Screening crystals that contain aluminium by longitudinal speed of sound

Calculations with r2SCAN in the unnamed code are used to find which of 15 crystals that contain aluminium reaches a longitudinal speed of sound of 4.8 km/s, within 0.2 km/s. We go through the candidates one by one. The mean atomic mass is already known for every candidate. It is listed below.

```
candidate           mean atomic mass (u)
LuAl3O6 (R3)                       35.19
AlB2SbAsP (Cm)                     46.04
AlNiCu (P3m1)                      49.74
Al4PN3 (P-43m)                     22.62
AlN (wurtzite)                     20.49
AlGa2AsP2 (P3m1)                   50.55
AlCuAg (P3m1)                      66.13
Al2MoO6 (P4_2/mnm)                 27.32
Al3As2P (P3m1)                     43.63
Al4SbAsP2 (Cm)                     45.82
Al5CuRuW (P4/mmm)                  60.42
AlGa3O6 (R3)                       33.21
Al2Ru (Cmcm)                       51.68
InAlSb2 (I-42d)                    96.33
TiAlAg (P3m1)                      60.91
```

Among crystals that contain aluminium, a higher mean atomic mass has mostly gone with a lower longitudinal speed of sound in earlier results. This helps us decide which candidate to try. Our first calculation is for InAlSb2. The longitudinal speed of sound is 4.2 km/s. The value is below the target. We therefore choose AlCuAg, which has a lower mean atomic mass of 66.13 u, and obtain 4.7 km/s. That value is near enough to the target, and we stop here with this crystal.